## Matching a target ionisation energy within a set of films that contain oxygen

Here we search for an ionisation energy of 6.4 eV, within 0.1 eV, among 12 films that contain oxygen. Candidates are calculated one at a time with vdW-DF-cx in SIESTA. From earlier calculations we already know the mean nearest-neighbour distance of every candidate. Here they are:

| candidate | crystal structure | film | mean nearest-neighbour distance (Å) |
|---|---|---|---|
| Ba2SnO4(001) | I4/mmm | 6.6 Å | 2.304 |
| TiSiO4(010) | Cmmm | 12.6 Å | 1.815 |
| Al2CuAgO4(11-20) | P-6m2 | 5.8 Å | 1.860 |
| Sr2ZnCu2S2O2(100) | I4/mmm | 7.9 Å | 2.250 |
| Li2O(311) | antifluorite | 12.6 Å | 1.917 |
| GeO2(100) | P4_32_12 | 7.5 Å | 1.774 |
| Ta2O5(010) | Cmmm | 13.0 Å | 1.932 |
| SnO2(001) | rutile | 8.0 Å | 2.044 |
| ZrO2(010) | P2_1/c | 7.9 Å | 2.026 |
| HfO2(100) | P4_2/nmc | 5.3 Å | 2.067 |
| MgO(001) | rock salt | 6.3 Å | 2.123 |
| InGaZnO4(11-20) | R3m | 6.6 Å | 1.958 |

We pick candidates with one trend in mind. In earlier results for films that contain oxygen, a larger mean nearest-neighbour distance mostly came with a lower ionisation energy.

1. We start with Sr2ZnCu2S2O2(100). Its ionisation energy is 4.0 eV.
2. Too low. Next is InGaZnO4(11-20), whose mean nearest-neighbour distance is smaller, at 1.958 Å. Its result is 6.4 eV.

This is within the tolerance, so this crystal is the one we were looking for.